We seek the biaxial strain in the (001) plane at which HfTiPb2O6 (I4/m) has a strain normal to the plane of -0.871 %, to within 0.100 %, and determine it with PET-MAD-S 1.6+D3(BJ) calculations in UPET. Only a discrete set of settings can be examined here, namely -1.6, -0.8, +0.8 and +1.6 %.

We begin at -0.8 % and obtain 0.646 %. The value so far is too high. Since a crystal that is stretched in a plane usually gets thinner across it, the next setting lies on the side that corrects this, and it is +1.6 %. It gives -1.184 %. The results at -0.8 % and +1.6 % now bracket the target. A run at +0.8 %, between them, gives -0.612 %. The available settings do not allow the target of -0.871 % to be met within the tolerance. The two neighbouring settings +0.8 % and +1.6 % bracket it, and +0.8 % comes nearer, with -0.612 %. A straight line between their results meets the target at about +1.16 %.